### TiPt3Si4 (Pm): choosing the pressure to obtain a given lattice parameter a

The question is at which pressure the lattice parameter a of TiPt3Si4 (Pm) reaches 5.573 Å, to within 0.002 Å. Calculations with VASP at the PBE level are used to answer it. Calculations are, however, available only at 0, 1.5, 3, 4.5 and 6 GPa, so the answer must be drawn from these settings alone.

We begin at 0 GPa, which gives 5.585 Å. Because pressure usually shortens the lattice parameters, a value that is too high indicates which side of the range to explore. The next run, at 3 GPa, yields 5.561 Å. Drawing a straight line through the two most recent results, one expects the target at roughly 1.5 GPa. At 1.5 GPa, the nearest available setting, the value is 5.573 Å. This falls within the tolerance, and the search concludes after three runs.

The calculations just described are summarised, run by run and in the order performed, in the following table.

| pressure (GPa) | a (Å) |
|---|---|
| 0 | 5.585 |
| 3 | 5.561 |
| 1.5 | 5.573 |